The band gap of GeSn3O8 (Pmmm) as a function of biaxial strain in the (001) plane

At which biaxial strain in the (001) plane does the band gap of GeSn3O8 (Pmmm) reach 0.94 eV, within 0.02 eV? This is answered by calculations with PBEsol in VASP. Runs can be carried out at -1.5, -1, -0.5 and 0 %, and at no other setting.

A first calculation at 0 % gives 0.71 eV.
An extreme setting was used first, and the value it produced is below the target. Because no setting lies further out, the search proceeds inward to -1 %, which gives 0.93 eV.
This agrees with the target of 0.94 eV to within the tolerance, which ends the search after two runs.